The search covers 9 crystals that contain phosphorus. The goal is an effective hole mass of 0.265 mₑ within 0.005 mₑ, calculated for each candidate in turn with GAM in VASP. The following table shows, for each candidate, the band gap that earlier calculations report.

| candidate | band gap (eV) |
|---|---|
| Al6Sb2AsP3 (P3m1) | 0.6 |
| AgPN2 (I-42d) | 2.1 |
| GaIn6P7 (R3) | 1.1 |
| ZnGeP2 (I-42d) | 1.6 |
| Al5Sb3P2 (R3m) | 0.3 |
| Cd2GeSnAsP3 (P1) | 0.5 |
| MgPbP2 (I-42d) | 0.7 |
| Cd2Ge2AsP3 (C2) | 0.7 |
| AlIn4P5 (I-4m2) | 1.4 |

For crystals that contain phosphorus, previous calculations show that band gap and effective hole mass mostly rise together. A larger band gap thus points to a larger effective hole mass, and we choose accordingly.

Al5Sb3P2 comes first, with an effective hole mass of 0.223 mₑ.

Too low, so you choose Al6Sb2AsP3, whose band gap is larger at 0.6 eV. The calculation gives 0.270 mₑ.

Al6Sb2AsP3 meets the target with 0.270 mₑ, after two runs.